From 8 crystals that contain rhodium, a crystal is to be identified whose density is 10.9 g/cm³, within 0.2 g/cm³. The density is obtained one candidate at a time from r2SCAN calculations in the unnamed code. The following table gives the mean atomic mass of all candidates, as known beforehand.

| candidate | mean atomic mass (u) |
|---|---|
| Al6RhIr (P-6m2) | 57.1 |
| CuRh (P-3m1) | 83.2 |
| RhRu (R-3m) | 102.0 |
| SrRh2P2 (I4/mmm) | 71.1 |
| NbV5CoRh (Pmm2) | 63.7 |
| Al2RhIr (Heusler) | 87.3 |
| AlCu6Rh (P-6m2) | 63.9 |
| PtRhIr2 (P4/mmm) | 170.6 |

Earlier results for crystals that contain rhodium show that those with a higher mean atomic mass mostly have a higher density. This guides the choice of candidates.

Starting with Al6RhIr, the calculated density is 6.7 g/cm³.

Since the value is too low, a candidate with a higher mean atomic mass is chosen, namely Al2RhIr (87.3 u). The calculation gives 10.9 g/cm³.

As this agrees with the target value of 10.9 g/cm³ within the tolerance, this crystal is the one sought.